The task is to identify which of 11 crystals of space group P-43m has an elastic constant C12 of 133.70 GPa, within 4.00 GPa. The elastic constant C12 is calculated for one candidate at a time with PET-OMat-S in UPET. The table below lists the formation energy of each candidate, as known from earlier calculations.

\begin{tabular}{lr}
\hline
candidate & formation energy (eV/atom) \\
\hline
GaIn3N4 & -0.072 \\
GaIn3Sb4 & -0.110 \\
In4Sb3As & -0.133 \\
TaSi3Ge4 & 0.395 \\
Fe4As & 0.707 \\
GaIn3Bi4 & 0.040 \\
Y3ZnTlAs4 & -0.765 \\
W3SiC4 & 0.472 \\
GaIn3P4 & -0.265 \\
Na3YZnSe4 & -0.978 \\
GaIn3As4 & -0.247 \\
\hline
\end{tabular}

Previous results for crystals of space group P-43m suggest that a higher formation energy is mostly accompanied by a higher elastic constant C12. The next candidate is chosen on this basis. The search begins with GaIn3N4. Its elastic constant C12 is calculated as 101.93 GPa. With the result too low, a candidate with a higher formation energy is selected, namely GaIn3Bi4 at 0.040 eV/atom. It yields 25.78 GPa. Against the expected tendency, GaIn3Bi4 gives a result further from the target. The formation energy evidently does not determine the outcome on its own, and the search proceeds. Since the result falls short of the target, the next candidate should have a higher formation energy. This is Fe4As (0.707 eV/atom), which gives 132.12 GPa. This crystal meets the target of 133.70 GPa within the tolerance and is the one sought.